Which of 14 crystals that contain aluminium has a Grüneisen parameter of 0.503, within 0.070? The Grüneisen parameter is calculated with PET-OMAD-S in UPET 0.3.1, one candidate at a time.

The shear modulus of each candidate is known from earlier calculations and is listed below.

| candidate | structure | shear modulus (GPa) |
|---|---|---|
| AlGaCo2 | Heusler | 89 |
| Li3Al2 | R-3m | 32 |
| AlMo | Cmmm | 79 |
| Al3Rh2Ru | P-3m1 | 112 |
| Hf3AlB8 | P6/mmm | 179 |
| InAlSb2 | P3m1 | 22 |
| AlGaRu2 | Heusler | 93 |
| GaAlAs2 | P3m1 | 36 |
| BaAlGeH | P3m1 | 35 |
| LiScAl6 | Fm-3m | 53 |
| AlIn3P4 | P-43m | 32 |
| GaAl3As4 | P-43m | 37 |
| LaAlGe | I4_1md | 41 |
| Ba2AlGaSi2H2 | Cm | 37 |

The choice of candidates follows a trend seen in earlier results for crystals that contain aluminium, where a higher shear modulus mostly goes with a larger Grüneisen parameter.

For InAlSb2, the first candidate, the Grüneisen parameter comes out as 0.231. Since the value falls short of the target, a crystal with a higher shear modulus is chosen next. This is GaAl3As4, at 37 GPa, which gives 0.548. The search ends here, since this crystal meets the target within the tolerance.